The volume per atom of NbWTe2Se2 (P3m1) depends on the biaxial strain in the (0001) plane. We seek the setting that gives 24.203 Å³, within 0.100 Å³, using calculations with rev-vdW-DF2 in VASP. The search is restricted to the settings at which runs can be performed, namely -3, -1.5, 0, +1.5 and +3 %.

At 0 %, the initial run gives 23.701 Å³. As the value found so far is too low and stretching a crystal usually gives it more volume, the search continues with +1.5 %. The result at this setting is 24.217 Å³. This lies within the tolerance of the target, and the search ends here after two runs.